The task is to find the pressure at which La2AlFeO6 (P4/mmm) has a lattice parameter c of 7.608 Å, within 0.008 Å. I use PET-OMat-S in UPET 0.3.1 for the calculations. I can only run the calculations at 0, 3, 6 and 12 GPa, so the answer must be picked from these settings.

I begin with 0 GPa, which yields 7.699 Å. The value so far is too high. Since pressure usually shortens the lattice parameters, I know which side to search on, and I try 6 GPa next. It gives 7.605 Å. Close enough: the search finishes here, after two runs in total. Exactly 7.608 Å would lie at about 5.81 GPa, interpolating between the runs.